# Search among films that contain gallium for a given ionisation energy

Goal: among 9 films that contain gallium, find one with an ionisation energy of 5.27 eV within 0.06 eV. The ionisation energy is computed with PBE+D3(BJ) in CP2K 2026.2 for one candidate after another. I did not relax the structures in this step. They had been relaxed with PBEsol beforehand. Earlier calculations give the band gap for each candidate, as follows.

| candidate | crystal structure | film | band gap (eV) |
|---|---|---|---|
| GaCuSe2(110) | I-42d | 4.0 Å | 1.953 |
| GaIn2N3(11-20) | P3m1 | 3.4 Å | 1.361 |
| Ga4InSbAs4(11-20) | R3m | 6.2 Å | 0.208 |
| GaAs(10-10) | wurtzite | 6.9 Å | 1.096 |
| AlGa4P5(100) | I-4m2 | 5.8 Å | 0.387 |
| AlGaO3(11-20) | R3c | 4.9 Å | 2.048 |
| LuGaO3(001) | C2/m | 6.0 Å | 2.023 |
| AlGaInP3(010) | Imm2 | 7.9 Å | 1.240 |
| GaInO3(0001) | R-3 | 4.7 Å | 1.395 |

For films that contain gallium, earlier results link a larger band gap to a higher ionisation energy in most cases. That guided which candidate I took.

I began with GaAs(10-10). Its ionisation energy comes out as 4.96 eV.

That is too low, so the next candidate should have a larger band gap. I chose GaIn2N3(11-20), whose band gap is 1.361 eV. It gives 5.49 eV.

Linear estimate from the last two results: a band gap of about 1.251 eV. Nearest remaining candidate: AlGaInP3(010), with 1.240 eV. Result: 5.39 eV.

After three runs, I have no candidate to propose. The results and the rule I followed point to a band gap between 1.096 eV and 1.240 eV for the wanted crystal, yet every untried candidate lies outside that range. Of the crystals computed, AlGaInP3(010) came closest, with 5.39 eV.